Finding a target maximum zone-centre phonon frequency without LO shift within crystals of space group Pm

Which of 12 crystals of space group Pm has a maximum zone-centre phonon frequency without LO shift of 727.6 cm⁻¹, within 30.0 cm⁻¹? The maximum zone-centre phonon frequency without LO shift is calculated for one candidate at a time with PET-OMat-S in UPET 0.3.1.

The mean atomic mass of each candidate is already known and is listed below.

| candidate | mean atomic mass (u) |
|---|---|
| ZrHf3Ti4Si8 | 65.18 |
| Co6NiCu | 59.48 |
| HfTi7Si7Ge | 48.92 |
| PdRu3Ge4 | 87.52 |
| Si7Sn | 39.41 |
| CuAg5Sn2 | 105.04 |
| HfSi3Ge2C2 | 54.00 |
| Hf3SiGe2N8 | 58.63 |
| Hf3IrSi4 | 105.00 |
| FeCo2NiB4 | 34.46 |
| Ge5SnN8 | 42.42 |
| Pd2PtIrSi4 | 89.06 |

The choice of the next candidate follows a tendency seen in earlier results for crystals of space group Pm, where a higher mean atomic mass mostly goes with a lower maximum zone-centre phonon frequency without LO shift.

Starting with Hf3IrSi4, we obtain a maximum zone-centre phonon frequency without LO shift of 412.2 cm⁻¹.

Since the result is too low, the next candidate should have a lower mean atomic mass. We choose ZrHf3Ti4Si8, with 65.18 u, and obtain 413.6 cm⁻¹.

With the result below the target, we continue with FeCo2NiB4, whose mean atomic mass is lower at 34.46 u. It gives 722.2 cm⁻¹.

This value agrees with the target of 727.6 cm⁻¹ within the tolerance, so this crystal is the one looked for.